Selecting from crystals that contain boron by shear modulus

Among 9 crystals that contain boron, we look for a shear modulus of 133.6 GPa, allowing 5.0 GPa. Candidates are calculated one after another with PBEsol in GPAW. Earlier calculations provide the following formation energies for the candidates.

| candidate | formation energy (eV/atom) |
|---|---|
| BN (wurtzite) | -1.34 |
| LuB6 (Pm-3m) | -0.27 |
| MoB2 (P6/mmm) | -0.35 |
| BP (wurtzite) | -0.43 |
| In2BSbAs2 (Imm2) | 0.04 |
| B2PN (P3m1) | -0.32 |
| YB6 (Pm-3m) | -0.40 |
| YB2 (P6/mmm) | -0.64 |
| GaB2SbAs2 (I-4m2) | 0.15 |

In earlier results for crystals that contain boron, candidates with a higher formation energy were mostly those with a lower shear modulus. This informs which one we try next.

Starting with B2PN, we obtain a shear modulus of 192.2 GPa.

The value is above the target. The next candidate should have a higher formation energy. In2BSbAs2 has 0.04 eV/atom, and it gives 36.4 GPa.

Drawing a straight line through the latest two results gives a formation energy of about -0.18 eV/atom. We calculate LuB6 (-0.27 eV/atom) and obtain 56.8 GPa.

No crystal matching the target of 133.6 GPa was found. Following the search rule, the results point to a formation energy between -0.32 eV/atom and -0.27 eV/atom, yet no untried candidate lies in that interval. The closest result was for B2PN, at 192.2 GPa.